Target formation energy among crystals that contain molybdenum

This record asks which of 11 crystals that contain molybdenum has a formation energy of -0.3706 eV/atom, to within 0.0300 eV/atom. The formation energy is calculated for one candidate at a time with MACE-MPA-0 in MACE 0.3.16.

For each candidate, the volume per atom is already known from earlier calculations and is given here.

| candidate | structure | volume per atom (Å³) |
|---|---|---|
| ZrMo2 | cubic Laves | 18.3 |
| MnMoGe2 | P2_1 | 14.9 |
| PtMo | Pmma | 15.2 |
| AlMo4S8 | F-43m | 18.1 |
| TiCrMoN3 | P3m1 | 9.4 |
| HfWMoC2 | R3m | 12.5 |
| NbWMo | Fmm2 | 16.6 |
| ZrHfMoN3 | I4mm | 11.5 |
| Mo10Si3Ge3 | Fmm2 | 14.6 |
| Ta4Co2WMo | P4/nmm | 15.6 |
| Mo3P | I-42m | 14.3 |

Earlier results for crystals that contain molybdenum show that those with a larger volume per atom mostly have a higher formation energy, and this guided the choice of candidates.

Starting with MnMoGe2, the calculated formation energy is -0.1641 eV/atom.

With the result too high, the next choice is Mo3P, which has a smaller volume per atom (14.3 Å³). The calculation gives -0.3535 eV/atom.

As this is close enough to the target of -0.3706 eV/atom, no further crystals were examined.